## Setting the share of Ti replaced by Zr to obtain a given mean nearest-neighbour distance for TiPdSn (half-Heusler)

We ask at which share of Ti replaced by Zr the mean nearest-neighbour distance of TiPdSn (half-Heusler) reaches 2.75 Å within 0.01 Å, and answer this with r2SCAN calculations in GPAW 26.7.0. We compute this quantity only at 0, 25, 50, 75 and 100 %.

The first run, at 25 %, gives 2.68 Å. Being too low, this result needs a second run to indicate the direction. At 50 %, we obtain 2.71 Å.

Drawing a straight line through the two latest results places the target at about 83 %. At the nearest setting, 75 %, we find 2.72 Å. The last step goes the right way but not far enough, so we continue to 100 %, which gives 2.75 Å. With this value inside the tolerance around the target of 2.75 Å, the search concludes.